**Setting biaxial strain in the (11-20) plane to obtain a target in-plane stress for LiTaO3 (R3c)**

For LiTaO3 (R3c), the biaxial strain in the (11-20) plane was sought at which the in-plane stress equalled 6.4 GPa to within 0.7 GPa. The runs used PET-OMAD-S+D3(BJ) in UPET. The set of settings at which runs could be made was restricted to -2.4, -1.2, +1.2 and +2.4 %.

The first run, at +1.2 %, gave 3.5 GPa. At this point the result was too low. It is known that more stretching needs more tensile stress. The search therefore moved to +2.4 %, which gave 6.6 GPa. This value was accepted as within the tolerance, which ended the search.